Calculations with r2SCAN in VASP determine which biaxial strain in the (001) plane brings the minimum direct gap of SiGeSn2O8 (Immm) to 1.39 eV, within 0.05 eV. The geometries had been relaxed with PBE before the present calculations. The available settings are restricted to 0, +1, +2 and +3 %.

Starting point: 0 %, with a result of 1.81 eV. The first run used the outermost setting and gave a value that is too high. Only settings on one side remain, so the next run uses +1 %. It gives 1.54 eV.

Fitting a straight line to the last two results puts the target near +1.6 %. The run is made at +2 %, the nearest available setting, and gives 1.28 eV. No available setting meets the target. The neighbouring settings +1 % and +2 % give results on either side of 1.39 eV, both outside the tolerance. Closest is +2 %, with 1.28 eV. Linear interpolation between the two places the target at about +1.6 %.